The aim is to identify which of 13 crystals of space group P3m1 has a Fermi velocity of 3.313 ×10⁵ m/s, within 0.200 ×10⁵ m/s. The Fermi velocity is calculated for one candidate at a time, using r2SCAN in the unnamed plane-wave code.

The following table gives the volume per atom of each candidate, taken from previous calculations.

```
candidate  volume per atom (Å³)
Nb2CN                     13.64
TaWSi                     16.55
CuPdSnSb                  19.62
TaNbSi                    17.63
WMoSiB                    12.97
Ta2CN                     13.47
ZrHfAsC                   16.20
NiCuRu2                   12.52
TaWN                      12.77
AuPdSnSb                  21.78
AlNiCu                    12.02
AgPdSnSb                  22.09
WMoGe                     15.63
```

For crystals of space group P3m1, previous results indicate that the Fermi velocity is mostly higher where the volume per atom is larger. The next candidate is chosen on this basis.

1. AuPdSnSb is taken as the first candidate. The calculated Fermi velocity is 8.971 ×10⁵ m/s.
2. As the result is too high, a candidate with a smaller volume per atom is taken next. For Ta2CN (13.47 Å³), the calculation gives 3.656 ×10⁵ m/s.
3. The straight line through the two latest results reaches the target at a volume per atom near 12.93 Å³. WMoSiB, whose volume per atom of 12.97 Å³ is the closest among those left, gives 3.643 ×10⁵ m/s.
4. The target has been exceeded, which calls for a smaller volume per atom. The next candidate is NiCuRu2, with 12.52 Å³, and the result is 3.258 ×10⁵ m/s.

This is the crystal that was sought, and the search concludes here.